The question is at which pressure the band gap of In2PI (R3m) equals 0.785 eV, to within 0.020 eV. It is answered by PBE+D3(BJ) calculations carried out in CP2K 2026.2. Runs are available only at the following settings: 0, 0.5, 1 and 2 GPa.

The initial calculation at 0 GPa yields 0.885 eV. First run: boundary setting, value too high. Consequently only one direction is open. The next run, with 0.5 GPa, returns 0.778 eV. This value lies within the tolerance around the target of 0.785 eV, so the search stops here.